Target: a surface energy of 0.251 J/m², within 0.050 J/m², among 11 films with (111) faces. Each candidate is calculated in turn with SevenNet-0 in SevenNet.

From earlier calculations, the candidates have the following mean nearest-neighbour distances.

```
candidate,crystal structure,film,mean nearest-neighbour distance (Å)
HfRh3(111),Cu3Au type,9.1 Å,2.6950
CoSi2(111),fluorite,15.5 Å,2.3003
Ge(111),Pm-3m,6.2 Å,2.6198
SrCa3(111),Cu3Au type,12.9 Å,3.9012
Au(111),fcc,11.8 Å,2.9495
Li2Te(111),antifluorite,11.3 Å,2.7895
SrBi3(111),Cu3Au type,5.8 Å,3.3794
Al3Cu(111),Cu3Au type,6.7 Å,2.6854
Cu(111),fcc,4.2 Å,2.5540
NiPt3(111),Cu3Au type,9.0 Å,2.6476
Cu3Au(111),Cu3Au type,8.6 Å,2.6218
```

Among films with (111) faces, a larger mean nearest-neighbour distance has mostly gone with a lower surface energy in earlier results. The search uses this as a guide.

1. Cu3Au(111) comes first and gives 1.049 J/m².
2. To lower the result, SrBi3(111) is chosen for its larger mean nearest-neighbour distance of 3.3794 Å. It gives 0.226 J/m².

The result is within tolerance, and the search ends with this crystal after two runs.